# Choosing the biaxial strain in the (010) plane that gives Rb2K3Cl5 (C2/m) a target band gap

The aim is to find the biaxial strain in the (010) plane at which the band gap of Rb2K3Cl5 (C2/m) reaches 5.033 eV within 0.010 eV. Each run uses optB88-vdW in VASP. The structures were not relaxed with the method used here but with PBEsol. Only the settings -1.2, 0, +1.2 and +2.4 % are available for calculation.

A first calculation at 0 % gives 5.122 eV. This value is too high. One run does not show which way to move, so a second run is made at +2.4 %. It gives 4.949 eV. Drawing a straight line through the last two runs gives about +1.2 %. At +1.2 %, the nearest available setting, the result is 5.035 eV. The target is met within the tolerance. The search ends with this run.